At which biaxial strain in the (010) plane does the density of NiPdGe2 (P2_1/m) reach 8.41 g/cm³, within 0.01 g/cm³? We answer this with PBE calculations in VASP 6.6.1. The available runs cover 0, +1.5, +3 and +4.5 % and no other settings.

A first run at 0 % returns 8.48 g/cm³. The value so far is too high. Since stretching a crystal usually lowers its density, the search moves to +3 %, which gives 8.37 g/cm³.

From a linear estimate on the last two points, the target lies at about +1.9 %. The run at the nearest setting, +1.5 %, gives 8.43 g/cm³. Between +1.5 % and +3 % there is no further setting, and the target of 8.41 g/cm³ sits between their results. Neither is within the tolerance. The search reports +1.5 % as the closest, at 8.43 g/cm³, and estimates by a straight line that the target lies near +2.0 %.

For reference, the following table lists the runs described above in chronological order.

```
strain (%)	density (g/cm³)
0	8.48
3	8.37
1.5	8.43
```